**Finding a target gap between filled and empty levels among phosphorus-doped crystals**

Among 13 phosphorus-doped crystals, we want one whose gap between filled and empty levels is 0.300 eV, within 0.030 eV. The gap between filled and empty levels comes from PBE calculations in the unnamed code, one crystal at a time.

Here is the change in volume per atom for each candidate, taken from earlier calculations.

| candidate | crystal structure | defect | change in volume (%) |
|---|---|---|---|
| Cd5Hg2Te6Se | Imm2 | P-doped, cell of 28 atoms | -2.580 |
| Al2O3 | R-3c | P-doped, cell of 40 atoms | 5.013 |
| Al2CS | R3m | P-doped, cell of 64 atoms | 1.298 |
| Ca2CdHgS4 | P3m1 | P-doped, cell of 32 atoms | 0.324 |
| Zr2Sn2SeS7 | Cm | P-doped, cell of 24 atoms | 1.815 |
| Pb4SeS3 | R-3m | P-doped, cell of 32 atoms | -0.797 |
| BiFeO3 | R3c | P-doped, cell of 30 atoms | 4.139 |
| HfSiO4 | I4_1/amd | P-doped, cell of 36 atoms | 4.327 |
| Zn3Cd3Se2S4 | P3m1 | P-doped, cell of 36 atoms | 0.033 |
| Mg2CdO3 | P-3m1 | P-doped, cell of 24 atoms | 6.742 |
| GaInN2 | Cm | P-doped, cell of 36 atoms | 3.353 |
| Y2O3 | C2/m | P-doped, cell of 30 atoms | 3.226 |
| V2Cd2O7 | C2/m | P-doped, cell of 33 atoms | 2.715 |

Which candidate comes next? For phosphorus-doped crystals, earlier results help. A larger change in volume per atom there mostly means a larger gap between filled and empty levels. We start with P-doped Y2O3. Its gap between filled and empty levels comes out as 0.263 eV. The result is too low, so we go to a larger change in volume per atom. The next candidate is P-doped GaInN2 (change in volume per atom 3.353 %). We get 0.079 eV. For P-doped GaInN2, the value went the wrong way. The rule of thumb does not hold here. The change in volume per atom is not the only factor. The search goes on. The next candidate, P-doped Al2O3, has a larger change in volume per atom of 5.013 %, chosen because the last result was too low. Its result is 0.834 eV. The linear estimate for the change in volume per atom is about 3.839 %. No crystal left matches it exactly. P-doped BiFeO3 comes closest with 4.139 % and gives 0.285 eV. So this crystal is the one we wanted. We stop.